Our goal was a change in volume per atom of -3.022 %, within 0.100 %, for Zn2SeS (P3m1). The question was which pressure gave this, and we found out by calculation with PET-OMat-S in UPET. We restricted ourselves to 0.5, 1, 1.5 and 2 GPa, because no calculations could be carried out at any other setting.

The first run, at 0.5 GPa, gave -0.787 %.
We had started at one end of the range, and the result there was already too high. Because no setting lay further out on that side, the search could only continue in the other direction. The next run used 1.5 GPa and returned -2.289 %.
The last two runs defined a straight line, which met the target at about 1.99 GPa. We chose 2 GPa as the nearest setting, and it gave -2.995 %.
That was close enough, and the search ended here.